**Among phosphorus-doped crystals, one with the right maximum gap near the Fermi level**

To find which of 10 phosphorus-doped crystals reaches a maximum gap near the Fermi level of 0.7 eV, to within 0.1 eV, the candidates go through r2SCAN+D3(BJ)-ATM calculations in the unnamed code one at a time. Earlier calculations supply one number per candidate, the change in volume per atom:

```
candidate,crystal structure,defect,change in volume (%)
Cd3SeS2,Cm,"P-doped, cell of 36 atoms",-0.72
MoSe2,R3m,"P-doped, −0.75% biaxial strain in the (0001) plane, cell of 36 atoms",-1.64
LaCO,C2/m,"P-doped, cell of 24 atoms",2.46
GaAgSe2,I-42d,"P-doped, cell of 32 atoms",-1.06
Sr3Al2O6,I4/mmm,"P-doped, cell of 44 atoms",4.20
SnSe2,CdI2 type,"P-doped, cell of 27 atoms",-1.93
BiSbTe2Se,P-1,"P-doped, cell of 30 atoms",-1.93
MgO,I4/mmm,"P-doped, +0.8% biaxial strain in the (001) plane, cell of 54 atoms",2.10
Ba2LaSbO6,R-3,"P-doped, cell of 40 atoms",3.26
AlCdBiTe,R3m,"P-doped, cell of 28 atoms",-2.31
```

Earlier results for phosphorus-doped crystals show that those with a larger change in volume per atom mostly have a larger maximum gap near the Fermi level. This guides the choice of the next candidate.

Calculated first, P-doped LaCO yields a maximum gap near the Fermi level of 1.6 eV. The result lies above the target. We move to a crystal with a smaller change in volume per atom, P-doped Cd3SeS2 (−0.72 %), and get 1.2 eV. Since the result is too high, the search turns to P-doped SnSe2, whose change in volume per atom is smaller at −1.93 %. Its result is 0.2 eV. A linear estimate from the last two results points to a change in volume per atom near −1.33 %. The closest remaining candidate is P-doped GaAgSe2, with −1.06 %, and its result is 0.7 eV. That is close enough to the target to end the search, after four runs, with this crystal.